The aim here is to find the pressure that gives AlB3As2N2 (Pmm2) a minimum direct gap of 0.823 eV, within 0.020 eV. All runs use LDA, in SIESTA 5.4.2. All structures had first been relaxed with rev-vdW-DF2. Values can be obtained at 0, 2, 4 and 6 GPa, but not in between.

The first run, at 4 GPa, gives 0.670 eV. This lies below the target. To find the direction, a second run is made at 6 GPa. The result is 0.565 eV. A straight line through the last two points crosses the target at about 1.1 GPa. The run at 2 GPa, the nearest setting, gives 0.819 eV. This lies close enough to the target of 0.823 eV. The search stops after three runs.